The target is a mean nearest-neighbour distance of 2.5831 Å for GaInSe2 (I4/mcm), with a tolerance of 0.0030 Å. Runs with r2SCAN in VASP are made at different values of the biaxial strain in the (100) plane until it is met. Calculations are available only at -4.5, -3, -1.5 and 0 %.

The first setting tried is -1.5 %. It gives 2.5994 Å. Because stretching a crystal usually moves its atoms apart, the search can respond to a value that is too high in a definite way. It continues with -4.5 %. That run gives 2.5659 Å. The last two runs define a straight line that meets the target at roughly -3.0 %. The setting -3 % lies closest to this. It gives 2.5825 Å. With this value the target is reached within the tolerance. The search is complete.